Search over biaxial strain in the (0001) plane for VReTe2S2 (P-6m2): the strain normal to the plane should come to −0.354 % within 0.080 %. Calculations: PBE+D3(BJ), GPAW. Only the settings -1.5, -0.75, +0.75 and +1.5 % are open for runs.

Starting at +1.5 %, the result is −0.794 %. The last result is too low, and a crystal that is stretched in a plane usually gets thinner across it. The next run therefore uses +0.75 % and gives −0.377 %. That is near enough to −0.354 %, so the search ends after two runs.